Take CuCl (wurtzite). We change its biaxial strain in the (0001) plane until the in-plane stress is 0.3 GPa, within 0.1 GPa. The calculations are SevenNet-l3i5, done in SevenNet. The catch is that runs exist for -1, -0.5, +0.5 and +1 % and for nothing in between.

The search begins at +1 %, which gives 0.7 GPa.

The value came out too high. What we know is that more stretching needs more tensile stress. So +0.5 % is the sensible next step. It gives 0.3 GPa.

This meets the target 0.3 GPa within the tolerance. No more runs are needed.